Finding the strain along [010] under uniaxial stress that gives MoTe2 (P2_1/m) a chosen transverse strain

We seek the strain along [010] under uniaxial stress at which MoTe2 (P2_1/m) has a transverse strain of 0.29 %, to within 0.05 %, and we use r2SCAN+D3(BJ) in VASP to find it. Our calculations admit no settings other than -1, -0.5, +0.5 and +1 %.

A first calculation at -1 % returns 0.56 %. The value so far is too high. Since a crystal that is stretched in one direction usually shrinks across it, the next run moves to -0.5 %, which gives 0.29 %. The result is close enough to the target of 0.29 %, so no further run is needed.